For Tl8Te2SeC4S (R3m), the task is to find the biaxial strain in the (11-20) plane at which the volume per atom equals 26.0 Å³ to within 0.1 Å³. The runs below are r2SCAN calculations done in the unnamed code. Calculations are available at -2, -1, 0, +1 and +2 % and at no other settings.

As a starting point, we take 0 %. The result is 25.7 Å³. At this point the value is too low. It is known that stretching a crystal usually gives it more volume, so the search moves to +1 %. The result there is 26.0 Å³. This meets the tolerance, and the search finishes.